We sought the biaxial strain in the (0001) plane at which the mean nearest-neighbour distance of Hf3TiC3N (R3m) reaches 2.246 Å to within 0.001 Å, using PBEsol calculations in VASP. Runs are available at -0.5, 0, +0.5 and +1 % and at no other settings.

The first calculation, at +0.5 %, gave 2.240 Å. The next setting, +1 %, was selected on physical grounds: the value so far was too low, and stretching a crystal usually moves its atoms apart. This run gave 2.246 Å. With this value inside the tolerance, the search was concluded.